Calculations with PET-MAD-S 1.6 in UPET are used to locate the biaxial strain in the (001) plane at which the volume per atom of TiN (rock salt) equals 9.467 Å³ to within 0.030 Å³. Runs are available only at -1, 0, +1 and +2 %.

Run 1 at 0 %: 9.538 Å³. Because stretching a crystal usually gives it more volume, a value that is too high calls for a move toward -1 %. That run gives 9.384 Å³. No setting meets the target. The neighbours -1 % and 0 % bracket 9.467 Å³ without either falling within the tolerance. 0 % comes closest, at 9.538 Å³, and linear interpolation places the target near -0.5 %.